Screening crystals that contain magnesium by band gap: a guide for beginners

This search asks which of 12 crystals that contain magnesium reaches a band gap of 7.7 eV, with a tolerance of 0.1 eV. The calculations use MS2 in GPAW 26.7.0 and treat the candidates one by one. Before we start, it helps to look at what earlier calculations tell us. The following table gives the mean nearest-neighbour distance for each candidate.

```
candidate         structure  mean nearest-neighbour distance (Å)
MgSe               wurtzite                                2.572
MgGeSbAs         I2_12_12_1                                2.549
MgAg              CsCl type                                2.852
MgCdSe2                P3m1                                2.595
MgGeAs2               I-42d                                2.482
MgCd2SeS2              P3m1                                2.511
MgCdTe2               P-3m1                                2.979
Mg2Sn          antifluorite                                2.928
YMgAuPb               F-43m                                3.094
KMgF3      cubic perovskite                                2.163
LaMg              CsCl type                                3.412
CaMgAsBr               Pmm2                                2.688
```

For crystals that contain magnesium, earlier results suggest that a larger mean nearest-neighbour distance usually goes together with a smaller band gap. This gives us a useful hint about which candidate to try next.

Our first choice is MgSe. Its band gap turns out to be 3.4 eV.

That falls short of the target, so we move to a smaller mean nearest-neighbour distance and calculate KMgF3 (2.163 Å). The result is 7.8 eV.

We have found a suitable crystal: KMgF3, with 7.8 eV, after two runs in total.